### ScInN2 (R-3m): the density as a function of the biaxial strain in the (0001) plane

The task is to determine the biaxial strain in the (0001) plane that brings the density of ScInN2 (R-3m) to 6.423 g/cm³ ± 0.007 g/cm³, by calculations with PBEsol in SIESTA. Results can be obtained at -0.5, 0, +0.5 and +1 %, but not at intermediate settings.

Starting at 0 %, the calculation returns 6.521 g/cm³. The current result is too high, and stretching a crystal usually lowers its density. This points to +0.5 % as the next setting. The run there gives 6.474 g/cm³.

A straight line through the last two runs reaches the target at about +1.04 %. The nearest available setting is +1 %, which gives 6.426 g/cm³. At +1 %, with 6.426 g/cm³, the target of 6.423 g/cm³ is met after three runs.